At which biaxial strain in the (001) plane does CoCu3 (Cmmm) reach a volume per atom of 11.062 Å³, to within 0.030 Å³? This is settled by PBEsol calculations run in CP2K. Of all possible settings, only -1.5, 0, +1.5 and +3 % can be used in a run.

A first run is made at 0 % and gives 11.267 Å³. Current result is too high, and stretching a crystal usually gives it more volume. That points to -1.5 %, which comes out at 11.054 Å³.

That is within tolerance, so the search stops here. Exactly 11.062 Å³ would correspond to about -1.44 %, interpolated between runs.